# ZnCu (R-3m): setting the density by means of the share of Zn replaced by Pd

To determine the share of Zn replaced by Pd at which ZnCu (R-3m) attains a density of 10.829 g/cm³, within 0.100 g/cm³, a series of PBEsol calculations was carried out in Quantum ESPRESSO. Calculations are available only at 0, 33.3, 66.7 and 100 %, so the search is confined to these settings.

Starting at 0 %, the calculation gives 8.723 g/cm³. With the first run placed at one end of the range of settings and its result too low, the remaining candidates all lay on one side, and the following run, at 66.7 %, gave 10.157 g/cm³. A linear estimate based on the two most recent runs places the target near 98 %, so the next calculation is made at 100 %, the closest available setting. It yields 10.869 g/cm³. This is close enough to the target of 10.829 g/cm³, and the search ended after three runs.